The task is to find the share of Ti replaced by Si at which TiRu (CsCl type) has a lattice parameter a of 3.00 Å. A deviation of 0.01 Å is allowed. Each run uses PET-OMAD-S in UPET 0.3.1. Settings in between cannot be run. The allowed settings are 0, 25, 50, 75 and 100 %.

The first setting tried is 50 %. It yields 2.97 Å. We are below the target. With one run, the trend is unknown. The next run is at 100 % and gives 2.91 Å. The last two runs give a linear estimate of about 25 %. The nearest available setting is 25 %. There we get 3.00 Å. The tolerance is met. The search took three runs in total.